The density of states at the Fermi level of LiVSe2 (R-3m) should come to 1.34 states/eV per atom, within 0.01 states/eV per atom. Runs with PBEsol in GPAW search for the pressure that gives it. Calculations can be done at 0, 2, 4 and 6 GPa and at no other settings.

The search starts at 2 GPa, which gives 1.41 states/eV per atom.
Too high. One run gives no direction, so the second is at 6 GPa, giving 1.30 states/eV per atom.
A straight line through the last two runs reaches the target at about 4.5 GPa. The nearest available setting, 4 GPa, gives 1.34 states/eV per atom.
This is within tolerance of the target, so the search ends.